This search looks for the strain along [110] under uniaxial stress that gives ZrN (rock salt) a product of resistivity and mean free path of 6.724 ×10⁻¹⁶ Ω m², within 0.005 ×10⁻¹⁶ Ω m². All runs use r2SCAN in the unnamed plane-wave code. Calculations can be done for 0, +0.5, +1 and +1.5 % and for no other settings.

Starting point: 0 %. Result: 6.652 ×10⁻¹⁶ Ω m². Run one was at an extreme setting. The value was below the target. Only one direction is left to search. +0.5 % was tried next. Result: 6.710 ×10⁻¹⁶ Ω m².

The last step went the right way but not far enough. The next run is at +1 %. It gives 6.737 ×10⁻¹⁶ Ω m². The search ends without a match. Settings +0.5 % and +1 % bracket the target of 6.724 ×10⁻¹⁶ Ω m². Neither is close enough. +1 % comes closest, with 6.737 ×10⁻¹⁶ Ω m². Interpolating between the two gives about +0.76 %.